# Biaxial strain in the (0001) plane required for a chosen volume per atom in Sr2HgB2O6 (R-3m)

Target: a volume per atom of 12.477 Å³ for Sr2HgB2O6 (R-3m), to within 0.020 Å³, by varying the biaxial strain in the (0001) plane. Calculations were done with PET-OMAD-S+D3(BJ) in UPET. The settings open to us are limited to -3, -2, -1 and 0 %.

We started at 0 %, which gives 12.631 Å³.

Stretching a crystal usually gives it more volume, as is well established. With the value too high, the search moves to -1 % and obtains 12.481 Å³. That falls within the tolerance, which ends the search after two runs.